## Crystals that contain sulfur: crystal with a given bulk modulus

We seek, among 12 crystals that contain sulfur, one whose bulk modulus is 47 GPa within 2 GPa, calculating the bulk modulus of one candidate at a time with LDA in SIESTA 5.4.2.

The volume per atom of each candidate is known from earlier calculations:

```
candidate   structure  volume per atom (Å³)
In2S3            R-3m                21.152
PtS2             Pa-3                16.278
GaS          P6_3/mmc                20.746
Sn4Te2SeS          Pm                27.608
Pb3TeSeS         P3m1                28.629
ZrWS4           P-6m2                18.640
Al2Cu2TeS3         C2                19.610
SrAlS2F        P4/mmm                17.163
Re2SeS3          P3m1                16.967
MgCu2SiS4       I-42m                18.048
In4Se3S          P3m1                27.613
SnS2            Fd-3m                22.541
```

Earlier results for crystals that contain sulfur show that those with a larger volume per atom mostly have a lower bulk modulus. This guides the choice among the candidates.

1. First, Re2SeS3. Result: 57 GPa.
2. Since the last result is too high, the next candidate has a larger volume per atom: MgCu2SiS4, at 18.048 Å³, giving 89 GPa.
3. The result for MgCu2SiS4 moved away from the target, against the rule of thumb. So volume per atom is not all that counts. The search continues. Since the last result is too high, the next candidate has a larger volume per atom: SnS2, at 22.541 Å³, giving 44 GPa.
4. The linear estimate for the volume per atom is about 22.241 Å³, and of the remaining candidates In2S3 comes nearest, with 21.152 Å³. It gives 47 GPa.

The target is 47 GPa, and this crystal meets it. Total: four runs.